At which biaxial strain in the (001) plane does the mean nearest-neighbour distance of LaAg (CsCl type) come to 3.326 Å, within 0.001 Å? Calculations with PBE in VASP answer this. The set of permitted settings is -1, 0, +1 and +2 %. Runs outside this set are not possible.

A first calculation at 0 % returns 3.318 Å. Status: too low. Because stretching a crystal usually moves its atoms apart, the search moves to +2 %, which yields 3.326 Å. 3.326 Å at +2 % is within tolerance. The search is complete.